To find the biaxial strain in the (10-10) plane at which the mean nearest-neighbour distance of GaInSbAs (R3m) comes to 2.619 Å within 0.001 Å, we ran PBEsol calculations in the unnamed code. The possible settings were 0, +1, +2 and +3 %, and runs were restricted to these.

The first run, at 0 %, gave 2.608 Å. Because stretching a crystal usually moves its atoms apart and the last result was too low, the next setting followed directly: +1 %. Its run gave 2.613 Å. A straight line through the last two runs reached the target at about +2.2 %. The nearest available setting was +2 %, which gave 2.619 Å. This was within the tolerance, so the search ended after three runs.